### Screening films that contain indium for a specified work function

Among 10 films that contain indium, a work function of 4.34 eV, within 0.02 eV, is sought. Each candidate is calculated in turn with PBEsol in GPAW. The mean nearest-neighbour distance of each candidate, known from earlier calculations, is listed below.

| candidate | crystal structure | film | mean nearest-neighbour distance (Å) |
|---|---|---|---|
| InAgAu(110) | half-Heusler | 11.3 Å | 2.736 |
| In5As3N2(110) | – | 11 Å, N at the surface | 2.365 |
| GaIn4Te5(100) | C2/m | 18.6 Å | 2.954 |
| InCuAuSn(10-10) | – | 7 Å, In at the surface | 2.626 |
| MgIn2Pb3(010) | – | 10 Å, Mg at the surface | 3.124 |
| In3Ni2(10-10) | P-3m1 | 7.5 Å | 2.531 |
| In2Cd(001) | – | 8 Å, In at the surface | 3.174 |
| NbInSi2(11-20) | R3m | 3.4 Å | 2.561 |
| Al2In4Au3(111) | – | 11 Å, Al at the surface | 2.777 |
| Al2InSbAs2(010) | Imm2 | 6.4 Å | 2.543 |

For films that contain indium, earlier results link a larger mean nearest-neighbour distance to a smaller work function in most cases. The choice follows this rule. The first candidate is In2Cd(001), with a work function of 4.14 eV. The value falls short of the target, so the next candidate has a smaller mean nearest-neighbour distance. GaIn4Te5(100), at 2.954 Å, gives 4.36 eV. The result is within the tolerance. This crystal is the one sought, found after two runs.